**Finding the biaxial strain in the (001) plane that gives RbZn4As3 (P4/mmm) a target band gap**

Target: a band gap of 0.63 eV for RbZn4As3 (P4/mmm), within 0.02 eV. Setting varied: biaxial strain in the (001) plane. Each run is calculated with HSE06 in VASP. A prior relaxation with PBEsol provided the crystal structures for these calculations. Runs are available only at the following settings: -0.5, 0, +0.5 and +1 %.

The search starts at 0 %, where the result is 0.66 eV.

Too high, but a single run cannot show which way to move. The second run, at +1 %, yields 0.45 eV.

Between 0 % and +1 % the result crosses the target, so +0.5 % is tried next and gives 0.58 eV.

Between 0 % and +0.5 % the result passes the target of 0.63 eV, but both values stay outside the tolerance and no further setting is available. The best result is 0.66 eV, at 0 %. A straight line through the two results reaches the target at about +0.19 %.